For Si3Ge3N8 (Pm) I look for the biaxial strain in the (001) plane at which the strain normal to the plane comes to −1.3 %, within 0.1 %, using PET-OMAD-S calculations in UPET. Runs are possible at -1.6, -0.8, +0.8 and +1.6 %, and at no other settings.

To start, I take −0.8 % and get 0.6 %.

The current result is too high. I use the fact that a crystal that is stretched in a plane usually gets thinner across it, so +1.6 % is the natural next step. It gives −1.3 %. The result lies within the tolerance of the target, so I am done after two runs.